**Finding a crystal with a target mean nearest-neighbour distance among crystals that contain nickel**

Which of the 11 crystals that contain nickel has a mean nearest-neighbour distance within 0.010 Å of 2.360 Å? I calculated the candidates in turn with MACE-MPA-0, using MACE.

The mean atomic mass is already known for all candidates:

```
candidate,mean atomic mass (u)
V2CoNi3Sn2 (Pn-3m),72
CoNiSiGe (Pmmm),55
Al2Ni (P-3m1),38
Fe2CoNi2 (I4mm),58
Mn2Ni2N (Cmmm),48
Co2NiPdGe4 (Pm),72
Ni2PtRuSi4 (Pm),66
ZnFeNi2 (Pmmm),60
NiSi2 (fluorite),38
NiAuBi2 (P-3m1),168
CdNi2Au2Ge (P-6m2),116
```

As a guide, earlier results for crystals that contain nickel suggest that a higher mean atomic mass usually goes with a larger mean nearest-neighbour distance, and candidates are chosen on that basis. Starting with NiAuBi2, the result is 2.761 Å. Since the result is above the target, I chose a crystal with a lower mean atomic mass, namely CdNi2Au2Ge (116 u), which gave 2.625 Å. The value is too high. Moving to a lower mean atomic mass, the next candidate was Ni2PtRuSi4, with 66 u, and it gave 2.354 Å. The result agrees with 2.360 Å, which identifies this crystal as the one sought.